**Setting the lattice parameter a of ZrTiO4 (P-4m2) through the choice of pressure**

At which pressure does the lattice parameter a of ZrTiO4 (P-4m2) come to 3.4912 Å, within 0.0020 Å? This is determined with SevenNet-0 in SevenNet 0.13.0. The accessible settings are limited to 0, 2, 4, 6 and 8 GPa.

At 6 GPa, the first run yields 3.5009 Å.

The result is too high. It is known that pressure usually shortens the lattice parameters, which points to 8 GPa. The run at 8 GPa gives 3.4922 Å.

The result matches the target of 3.4912 Å within tolerance, and no further runs are needed.